Our question concerns Nb3Sb2 (R-3m): what pressure brings its lattice parameter a to 5.826 Å, give or take 0.003 Å? To find out, we run r2SCAN calculations in VASP. Only 0, 1, 2 and 4 GPa are available as settings for the runs, and any answer must be chosen from among them.

Our first run is at 1 GPa, and it comes out at 5.834 Å. Our current result is too high, and we know that pressure usually shortens the lattice parameters. This tells us which side of the range to search, and the next run, with 4 GPa, gives 5.798 Å.

If we draw a straight line through the two most recent results, it meets the target near 1.7 GPa. We therefore run at 2 GPa, the closest setting we can use, and get 5.821 Å. At this point the search stops without success: the settings 1 GPa and 2 GPa are adjacent, their results bracket the target of 5.826 Å, and both lie outside the tolerance. The nearest result belongs to 2 GPa and is 5.821 Å. A straight line through the two points crosses the target near 1.6 GPa.